We look for a crystal with a band gap of 8.08 eV, give or take 0.20 eV, among 13 crystals of space group Pm. The band gap is computed for one candidate after another, with G0W0@PBE in VASP 6.6.1. For the structures, we relied on a prior relaxation with PBEsol.

The following table gives the known mean atomic mass of each candidate.

```
candidate     mean atomic mass (u)
CdSnH2O4                     37.14
ZnAl2SnN4                    36.76
AlIn3N4                      53.43
Al2GaInSe2S4                 52.47
LaYH2O4                      36.73
YAlIn2N4                     50.19
Ga2In2As3P                   78.10
Al3InO6                      29.18
ZnBe2CdO4                    32.48
MgBe3O4                      14.42
ZrHfTiGeO8                   43.18
Ga3InS4                      56.53
CuSbS2O8                     31.45
```

Earlier results for crystals of space group Pm show that those with a higher mean atomic mass mostly have a smaller band gap, which helps choose where to look next.

To start, we calculate CdSnH2O4 and get 2.63 eV.

Below the target. MgBe3O4 has a lower mean atomic mass, 14.42 u, and gives 8.21 eV.

That matches the target of 8.08 eV, and the search ends after two runs.